For FeCo (WC type), the thickness of a film with (11-20) faces is varied until the mean nearest-neighbour distance is 2.398 Å within 0.001 Å. All runs use PBE in VASP. Runs are possible only at the following settings: 3.7, 5, 6.2 and 7.5 Å.

A first run at 7.5 Å yields 2.413 Å.

Because the first run, at the end of the range, already came out too high, the search moves to the remaining side and continues with 6.2 Å: 2.398 Å. The result is within the tolerance, and the search stops.